Target: a band gap of 2.000 eV, within 0.200 eV. Candidates: 14 crystals that contain hafnium. Each is calculated with PBEsol in SIESTA 5.4.2, one at a time. All structures had first been relaxed using r2SCAN.

For each candidate, the mean atomic mass is known in advance. The values are:

| candidate | mean atomic mass (u) |
|---|---|
| ZrHf4Ti3O4 (Cm) | 84.4 |
| Ba2HfTiO6 (Fm-3m) | 59.7 |
| ZrHfSi4 (P-1) | 63.7 |
| MgHf2O5 (Cmcm) | 57.7 |
| ZrHfN2 (Pmmn) | 74.4 |
| Ca2ZrHfO6 (P4/mmm) | 44.6 |
| Zr3Hf2CN4 (R-3m) | 69.9 |
| ZrHf2NbSi4 (Pmm2) | 81.7 |
| HfMoCN (P3m1) | 75.1 |
| HfSi4C5 (R3m) | 35.1 |
| SrCaHf2O6 (P4mm) | 58.1 |
| NaLaHf2O6 (Imm2) | 61.5 |
| HfSnO4 (Cmmm) | 60.2 |
| SrHfAl2O6 (P4/mmm) | 41.6 |

Earlier results for crystals that contain hafnium show that those with a higher mean atomic mass mostly have a smaller band gap. This guides the choice.

The first candidate is Ba2HfTiO6. Its band gap comes out at 2.364 eV. This is too high. A crystal with a higher mean atomic mass is next: ZrHfSi4, with 63.7 u. It gives 0.000 eV. Linear estimate: a mean atomic mass of about 60.3 u. Nearest candidate left: HfSnO4, with 60.2 u. Result: 2.143 eV. This crystal is the one that was looked for.